### Target volume per atom among crystals that contain arsenic

Task: find which of 13 crystals that contain arsenic has a volume per atom of 28.293 Å³, within 0.200 Å³. The volume per atom is calculated for one candidate at a time with HSE06 in VASP. Candidates and their known mean atomic mass:

```json
[
  {"candidate": "RbMg4As2P", "structure": "P4/mmm", "mean atomic mass (u)": 45.4},
  {"candidate": "Mg2AuAs", "structure": "Heusler", "mean atomic mass (u)": 80.1},
  {"candidate": "Al2GaCd3As3Se3", "structure": "Cm", "mean atomic mass (u)": 76.9},
  {"candidate": "MgHgPb2As4", "structure": "I-4", "mean atomic mass (u)": 117.4},
  {"candidate": "In3As2P", "structure": "I-4m2", "mean atomic mass (u)": 87.5},
  {"candidate": "GaInAsP", "structure": "I-4m2", "mean atomic mass (u)": 72.6},
  {"candidate": "In2AgAsSe2", "structure": "I-4m2", "mean atomic mass (u)": 95.1},
  {"candidate": "ZnSnAsP", "structure": "P-4", "mean atomic mass (u)": 72.5},
  {"candidate": "Ga2CdPbAs4", "structure": "I-42m", "mean atomic mass (u)": 94.8},
  {"candidate": "Sc3AlGa4As8", "structure": "Pm", "mean atomic mass (u)": 65.0},
  {"candidate": "Ga3InAs4", "structure": "P-43m", "mean atomic mass (u)": 78.0},
  {"candidate": "Be2SiSnSb3As", "structure": "P1", "mean atomic mass (u)": 75.6},
  {"candidate": "SrSiAs2", "structure": "I-42d", "mean atomic mass (u)": 66.4}
]
```

In earlier results on crystals that contain arsenic, mean atomic masses and volumes per atom mostly rise together, a higher mean atomic mass going with a larger volume per atom. The search relies on this. The search starts with ZnSnAsP, whose volume per atom comes out as 24.060 Å³. Next, with a higher mean atomic mass: In2AgAsSe2 (95.1 u), giving 28.335 Å³. The target is met by In2AgAsSe2 with 28.335 Å³, after two runs.